Dependence of the volume per atom of YN (rock salt) on strain along [001] under uniaxial stress

The strain along [001] under uniaxial stress at which YN (rock salt) has a volume per atom of 14.58 Å³ (tolerance 0.01 Å³) is determined from a series of PBEsol calculations with CP2K. Calculations are available only at -1, 0, +1 and +2 %.

Starting at +2 %, the value obtained is 14.67 Å³. The result is too high. The next setting, +1 %, was taken on the side indicated by the fact that stretching a crystal usually gives it more volume. It gave 14.58 Å³. The deviation from the target 14.58 Å³ is within the tolerance, so the search stops here.